How the biaxial strain in the (100) plane is chosen to give IrRuO4 (Cmmm) a wanted mean nearest-neighbour distance

In this example, the biaxial strain in the (100) plane is sought at which the mean nearest-neighbour distance of IrRuO4 (Cmmm) reaches 1.9471 Å, within 0.0009 Å. The question is answered by calculations with r2SCAN in VASP 6.6.1. For this question, the settings at which runs can be carried out are -2.25, -1.5, -0.75 and 0 %, and no others.

To begin with, a calculation is made at 0 %. It gives 1.9527 Å.

The result obtained so far is too high. This can be corrected by using the fact that stretching a crystal usually moves its atoms apart. On that basis -0.75 % is chosen, giving 1.9470 Å.

This is within the tolerance, so the search is complete.